Selecting among films with (11-20) faces a crystal with a chosen surface energy

In this example we ask which of 11 films with (11-20) faces has a surface energy of 0.35 J/m², within 0.06 J/m². The surface energy is calculated for one candidate at a time, using MACE-MPA-0 in MACE 0.3.16.

For each candidate, the mean nearest-neighbour distance is known from earlier calculations and is shown below.

| candidate | crystal structure | film | mean nearest-neighbour distance (Å) |
|---|---|---|---|
| TaP(11-20) | WC type | 16.4 Å | 2.509 |
| ScGaCu2O4(11-20) | P-3m1 | 6.2 Å | 1.883 |
| NbWC(11-20) | P3m1 | 7.7 Å | 2.096 |
| Al3GaPN3(11-20) | P3m1 | 4.9 Å | 1.917 |
| LiTaO3(11-20) | R3c | 7.7 Å | 1.911 |
| AlIn2P2N(11-20) | P3m1 | 5.8 Å | 2.242 |
| Al3In2Sb4As(11-20) | R3m | 6.7 Å | 2.644 |
| InAlSb2(11-20) | R3m | 4.5 Å | 2.699 |
| CoCu3(11-20) | R-3m | 6.2 Å | 2.442 |
| CuAuSn2(11-20) | P-6m2 | 6.5 Å | 2.671 |
| GaIn3As4(11-20) | R3m | 10.8 Å | 2.585 |

To choose among the candidates, we can draw on earlier results for films with (11-20) faces. In these, crystals with a larger mean nearest-neighbour distance mostly have a lower surface energy. The first candidate is Al3GaPN3(11-20), with a calculated surface energy of 1.26 J/m². Because this is too high, the next run is for AlIn2P2N(11-20), a crystal with a larger mean nearest-neighbour distance (2.242 Å). It yields 0.69 J/m². The last two results define a straight line, which reaches the target at a mean nearest-neighbour distance of approximately 2.436 Å. The remaining candidate nearest to this is CoCu3(11-20), with 2.442 Å, and it gives 1.71 J/m². The result for CoCu3(11-20) has moved away from the target, contrary to the rule of thumb. This shows that the mean nearest-neighbour distance is not the only factor that matters. Since the value is too high, the next candidate should have a larger mean nearest-neighbour distance. We take InAlSb2(11-20) (2.699 Å) and find 0.38 J/m². This crystal therefore meets the target of 0.35 J/m², and the search is complete. It took four runs.